For SnS2 (CdI2 type), we search for the strain along [1-100] under uniaxial stress at which the transverse strain equals −0.257 % within 0.030 %. All runs use PBE+D3(BJ) in VASP. Only -1, -0.5, +0.5 and +1 % are available as settings for the runs.

A first run at −0.5 % returns 0.151 %.

We know that a crystal that is stretched in one direction usually shrinks across it. With the current value too high, this points to +1 %, which yields −0.277 %. With this run the target −0.257 % is met within the tolerance. The search is complete after two runs.